The shear strain between [0001] and [1-100] at which Si7SnC8 (R3m) attains a prescribed band gap

Calculations with GFN1-xTB in tblite 0.8.0 are used to find the shear strain between [0001] and [1-100] at which the band gap of Si7SnC8 (R3m) matches 1.71 eV, with a tolerance of 0.01 eV. The crystal structures used in these calculations had previously been relaxed with PBEsol. Runs were possible at 0, +1.2, +2.4 and +3.6 % only, and the discussion below is confined to these settings.

As a starting point, the calculation at 0 % gives 1.94 eV. With the initial run placed at the end of the range and its result lying above the target, every remaining candidate setting lies on a single side. Of these, +2.4 % is taken next, and it gives 1.79 eV.

Drawing a straight line through the two most recent results, the target would be met at approximately +3.7 %. The calculation is therefore made at +3.6 %, the nearest available setting, and gives 1.70 eV. The result agrees with the target of 1.71 eV to within the tolerance, so no further runs are required.